Search among crystals that contain antimony for a target minimum direct gap

To find which of 11 crystals that contain antimony reaches a minimum direct gap of 3.29 eV within 0.10 eV, we ran optB88-vdW calculations in VASP 6.6.1, one candidate at a time. Structure relaxation had been done in advance, with r2SCAN.

The mean atomic mass was already known for every candidate and is listed below.

```
candidate	mean atomic mass (u)
Sn2Sb2Te3S2 (Cm)	103.1
CuAgSb2O4 (Pmn2_1)	59.9
K2CuSbCl6 (Fm-3m)	47.6
ScPb2SbO6 (P4/mmm)	67.7
Al2GaIn2Sb5 (Cm)	96.2
NbAl2SbO8 (Cm)	33.1
K2LiSbCl6 (Fm-3m)	42.0
K2NaSbCl6 (Fm-3m)	43.6
NbIn2SbO8 (Cm)	47.7
Al3Sb2As (I-4m2)	66.6
CuAgSb2S4 (Pmn2_1)	67.9
```

Earlier results had shown that, for crystals that contain antimony, the mean atomic mass and minimum direct gap mostly move in opposite directions, a higher mean atomic mass going with a smaller minimum direct gap. This informed the choice.

1. For CuAgSb2S4, the first candidate, the result was 0.82 eV.
2. Too low. The next candidate, NbAl2SbO8, had a lower mean atomic mass of 33.1 u and came out at 3.26 eV.

It was within the tolerance, so this crystal was the one sought and the search stopped.